## Thickness of a film with (11-20) faces as a route to a target electron affinity in MgZn3SeS3 (R3m)

This search looks for the thickness of a film with (11-20) faces at which the electron affinity of MgZn3SeS3 (R3m) equals 3.252 eV, to within 0.020 eV. All runs are done with PBE in Quantum ESPRESSO. The available settings are 3.9, 5.9, 7.9 and 9.9 Å, and no others can be run.

A first run at 5.9 Å gives 3.476 eV. The value lies above the target. Since the direction is not yet known, a second run follows at 7.9 Å. It gives 3.578 eV. The direction was wrong. Going to the other side, at 3.9 Å, the calculation gives 3.253 eV. This is within the tolerance, and the search ends after three runs.

The following table gives each run in sequence, from first to last.

```json
[
  {"thickness (Å)": 5.9, "electron affinity (eV)": 3.476},
  {"thickness (Å)": 7.9, "electron affinity (eV)": 3.578},
  {"thickness (Å)": 3.9, "electron affinity (eV)": 3.253}
]
```